Locating the share of Al replaced by Sc at which Al3GaO6 (R3) reaches a set formation energy

Find the share of Al replaced by Sc for which the formation energy of Al3GaO6 (R3) is -2.939 eV/atom, to within 0.020 eV/atom. The formation energy comes from MACE-MPA-0 calculations in MACE 0.3.16. The available settings are 0, 33.3, 66.7 and 100 %. There are no runs at any other setting.

Starting point: 66.7 %, which gives -3.093 eV/atom.
100 % next, since the result is too low and a single run shows no direction. It gives -3.228 eV/atom.
Draw a straight line through the last two points: it hits the target near 29 %. We take 33.3 %, the closest setting, and get -2.951 eV/atom.
This lies within the tolerance of the target, and the search is done.